## Search among crystals of space group Pmc2_1 that contain oxygen for a target band gap

To find which of 11 crystals of space group Pmc2_1 that contain oxygen has a band gap of 0.78 eV within 0.10 eV, I calculated the candidates one by one with PBEsol in the unnamed plane-wave code. The table below gives the formation energy of every candidate, taken from earlier calculations.

```
candidate  formation energy (eV/atom)
SrSc2ZrO6                       -3.42
MgZnO2                          -2.07
HfWO5                           -2.49
NbWO5                           -2.28
TiSiO4                          -2.92
TiWO5                           -2.39
TiVO4                           -2.73
HfMoO5                          -2.41
CaAlNO                          -2.06
SrSc2HfO6                       -3.43
SrSc2TiO6                       -3.22
```

In earlier results for crystals of space group Pmc2_1 that contain oxygen, the ones whose formation energy is higher mostly have a band gap that is smaller. This trend, which I apply only within crystals of space group Pmc2_1 that contain oxygen, guided the choice. The band gap of HfMoO5, the first candidate, is 0.56 eV. Since the result falls short of the target, the next candidate has a lower formation energy. I took HfWO5 (-2.49 eV/atom) and obtained 0.77 eV. With this result, the crystal meets the target value 0.78 eV, and no further candidates were needed.